## Longitudinal speed of sound across crystals that contain arsenic: searching for a target value

We have 11 crystals that contain arsenic and want the one whose longitudinal speed of sound is 5.92 km/s, give or take 0.10 km/s. Each candidate is calculated separately with PET-OMAD-S in UPET. The mean atomic mass of each candidate, known in advance, is listed here.

```
candidate   structure  mean atomic mass (u)
GaB3As4         P-43m                    50
Al5SbAs4          R3m                    56
Ga7Sb4As3          Cm                    86
In5As2PN2         R3m                    78
Al4As3P           R3m                    45
SrCaAsI          Pmm2                    82
Nb4As3P            Cm                    78
YCuAsP         P4/nmm                    65
NbAs        NiAs type                    84
Al3Ga2AsP4        R3m                    42
GaIn2SbAs2      I-4m2                    95
```

Among crystals that contain arsenic, a higher mean atomic mass has mostly gone together with a lower longitudinal speed of sound in earlier results, and we can use that to pick candidates.

Starting with GaIn2SbAs2, the result is 3.78 km/s.

The result is below the target, so I moved to a crystal with a lower mean atomic mass, namely YCuAsP (65 u). That gives 5.40 km/s.

Drawing a straight line through the last two points, the target sits near a mean atomic mass of 55 u. The closest remaining crystal is Al5SbAs4, at 56 u, which gives 5.25 km/s.

That goes against the rule of thumb: Al5SbAs4 is further from the target, so the mean atomic mass alone doesn't decide it. To bring the value up, the next candidate needs a lower mean atomic mass. That is Al4As3P, with 45 u, which gives 5.97 km/s.

So this crystal is the one, found after four runs.